Which of 10 crystals of four elements has a band gap of 0.678 eV, within 0.050 eV? The band gap is calculated with RPBE+D3 in VASP 6.6.1, one candidate at a time. All calculations start from structures that had been relaxed with PBE+D3(BJ). Each candidate comes with its mean atomic mass, which is already known:

```
candidate          mean atomic mass (u)
Ga2Au2Se3S (P3m1)                   100
Al6TeSe2S3 (Cm)                      45
Ga6TeSe2S3 (Cm)                      67
Ga2In2Se3S (P3m1)                    80
GaInTeSe (Cm)                        98
MgCdBr2Cl2 (Cm)                      61
Bi2Sb2Te3Se3 (Cm)                   128
Sn2TeSeS2 (P3m1)                     85
Bi4AsTe4Cl (C2/m)                   146
In6TeSe2S3 (Cm)                      89
```

Guide for the search: in earlier results for crystals of four elements, a higher mean atomic mass mostly came with a smaller band gap.

The first candidate is Ga2Au2Se3S, with a band gap of 0.000 eV. Too low, so we move to a lower mean atomic mass. For Sn2TeSeS2, with 85 u, the result is 0.000 eV. Below the target: the next choice is Ga6TeSe2S3, with a lower mean atomic mass of 67 u, giving 1.090 eV. Linear estimate for the mean atomic mass: about 74 u. The nearest remaining candidate, Ga2In2Se3S at 80 u, gives 0.706 eV. That meets the tolerance. The search ends here after four runs.